Mean nearest-neighbour distance of SrTi2PbO6 (P4/mmm) as a function of biaxial strain in the (001) plane

The biaxial strain in the (001) plane is sought at which the mean nearest-neighbour distance of SrTi2PbO6 (P4/mmm) comes to 2.0945 Å, to within 0.0020 Å. Runs use r2SCAN with the unnamed code. The answer is limited to the computed settings, which are -2, -1, 0, +1 and +2 %.

A first calculation at 0 % yields 2.1176 Å.

So far the value is too high. It is known that stretching a crystal usually moves its atoms apart. Accordingly −2 % is tried next and yields 2.0942 Å.

With this run the target of 2.0945 Å is reached within the tolerance, after two runs in all.

The runs, interpolated, place exactly 2.0945 Å near −1.97 %.